**Locating a desired density among crystals that contain barium**

To find a crystal among 14 crystals that contain barium with a density of 5.771 g/cm³ to within 0.090 g/cm³, sequential SevenNet-l3i5+D3(BJ) calculations were carried out in SevenNet 0.13.0.

Each candidate is listed below together with its known mean atomic mass.

| candidate | structure | mean atomic mass (u) |
|---|---|---|
| BaTiAl2O6 | R32 | 34 |
| Ba2Hf7O16 | R-3 | 71 |
| BaCaTi2O6 | R3m | 37 |
| Ba2TiPbO6 | Amm2 | 63 |
| Ba2ZrPbO6 | I4/m | 67 |
| BaTi2SnO6 | Imm2 | 45 |
| BaO2 | I4/mmm | 56 |
| Ba2ZrTiO6 | Fm-3m | 51 |
| BaTiO3 | R3m | 47 |
| Ba2Ge | Pnma | 116 |
| BaHfGe2O7 | Imma | 52 |
| BaSrTi2O6 | P4/mmm | 42 |
| BaTi2SnO6 | Amm2 | 45 |
| Ba2Hf7Se16 | R-3 | 112 |

Candidates were chosen according to earlier findings for crystals that contain barium, in which a higher mean atomic mass mostly accompanied a higher density.

The first candidate was BaHfGe2O7, with a calculated density of 7.299 g/cm³. The result exceeded the target, so a candidate with a lower mean atomic mass was calculated next. For BaTiAl2O6, with 34 u, the result was 5.177 g/cm³. The last two results, joined by a straight line, pointed to a mean atomic mass of about 39 u. Among those left, BaCaTi2O6 was closest at 37 u, and it gave 4.940 g/cm³. The value for BaCaTi2O6 did not follow the rule of thumb and lay further from the target. The mean atomic mass alone thus did not decide the outcome, and the search proceeded. Since the value fell short of the target, the next candidate was chosen with a higher mean atomic mass. The calculation for Ba2ZrTiO6 (51 u) yielded 6.070 g/cm³. Drawing a straight line through the last two results gave an estimated mean atomic mass of about 47 u. The closest remaining candidate was BaTiO3, with 47 u, which gave 5.894 g/cm³. This result was too high, so a crystal with a lower mean atomic mass was taken next: BaTi2SnO6 (Imm2), with 45 u, gave 5.715 g/cm³. This value fell within the tolerance, so the crystal was accepted and the search was concluded.